Which biaxial strain in the (110) plane brings the strain normal to the plane of ZrWTe8 (P422) to 0.54 %, within 0.10 %, was established by successive PBEsol calculations with VASP 6.6.1. Calculations are available only at -2, -1, +1 and +2 %, so the search is confined to these settings.

Starting at +2 %, the calculation gives -0.86 %. It is known that a crystal that is stretched in a plane usually gets thinner across it. As the result so far was too low, the search continued with +1 %, yielding -0.45 %. From the last two runs, a linear estimate puts the target at roughly -1.4 %. The closest setting that can be used is -1 %, where the value is 0.51 %. This lies within the tolerance, and the search ended there.